# Selection by defect formation energy from point defects in crystals that contain carbon

Which of 13 point defects in crystals that contain carbon has a defect formation energy of 7.08 eV, within 0.20 eV? Defect formation energy is calculated for one candidate at a time with LDA in VASP 6.6.1.

Earlier calculations give the following outward shift of the neighbours for each candidate.

\begin{tabular}{lrrr}
\hline
candidate & crystal structure & defect & mean outward shift of neighbours (Å) \\
\hline
TaNbCN & R3m & C vacancy, cell of 27 atoms & -0.02 \\
SiC & P3m1 & Si vacancy (site 2 of 5), cell of 39 atoms & 0.25 \\
TaNbC & P2/m & Nb vacancy, cell of 23 atoms & 0.06 \\
Ti3CN2 & P2\_1/m & Ti vacancy (next to 2 C and 4 N), cell of 23 atoms & 0.06 \\
ZrHfCN & P3m1 & N vacancy, cell of 35 atoms & 0.06 \\
HfTaCN & R3m & C-on-N antisite, cell of 28 atoms & -0.03 \\
Hf2TiAlC4 & Pmmm & Hf-on-Ti antisite, cell of 32 atoms & 0.06 \\
ZrTaC2 & R-3m & Ta vacancy, cell of 27 atoms & 0.11 \\
Ti3NbAl2C2 & P3m1 & Al-on-C antisite (next to 3 Nb and 3 Ti), cell of 32 atoms & 0.21 \\
Si4SnC5 & Cm & C vacancy (site 3 of 5), cell of 29 atoms & 0.01 \\
TaNbC2 & P-6m2 & Nb vacancy, cell of 31 atoms & 0.04 \\
LuNi2B2C & I4/mmm & C vacancy, cell of 29 atoms & 0.01 \\
HfTi2CN2 & P-3m1 & C vacancy, cell of 23 atoms & 0.09 \\
\hline
\end{tabular}

Trend used for selection, valid for point defects in crystals that contain carbon: a larger outward shift of the neighbours usually goes with a higher defect formation energy, according to earlier results. First calculated: the C-on-N antisite in HfTaCN, with a defect formation energy of 1.82 eV. Below target. A candidate with a larger outward shift of the neighbours is taken: the Ta vacancy in ZrTaC2, outward shift of the neighbours = 0.11 Å, giving 7.06 eV. This crystal is the one that was looked for.